**Finding the biaxial strain in the (001) plane that gives ZrHfTa2NbC5 (Imm2) a wanted volume per atom**

For ZrHfTa2NbC5 (Imm2), we look for the biaxial strain in the (001) plane that brings the volume per atom to 11.729 Å³, within 0.050 Å³. Each setting is calculated with PET-OMAD-S, using UPET. The available settings are -3, -1.5, 0, +1.5 and +3 %. Runs at other values are not possible.

At 0 % the result is 11.495 Å³. So far the result is too low. From physics we know that stretching a crystal usually gives it more volume. Following that, the next run is at +3 %, which gives 11.971 Å³.

From the last two results, a straight line meets the target at roughly +1.5 %. The run at +1.5 %, the closest available, gives 11.726 Å³. With this, the target 11.729 Å³ is met within the tolerance. The search is complete.